For GaBP2 (P-4m2), we look for the biaxial strain in the (001) plane that brings the volume per atom to 15.926 Å³, to within 0.020 Å³, using optB88-vdW calculations in VASP 6.6.1. Runs can be done only at -1.5, -1, -0.5 and 0 %, and at no other settings.

At −1 %, the first result is 15.711 Å³. The current value is too low. It is known that stretching a crystal usually gives it more volume, so −0.5 % is the sensible next setting. It gives 15.823 Å³. The last two runs, joined by a straight line, suggest about −0.04 %. At 0 %, the nearest setting on offer, the result is 15.935 Å³. This is close enough to 15.926 Å³, and the search ends.

Here are all the runs from above, in the order they were carried out.

```
strain (%)	volume per atom (Å³)
-1	15.711
-0.5	15.823
0	15.935
```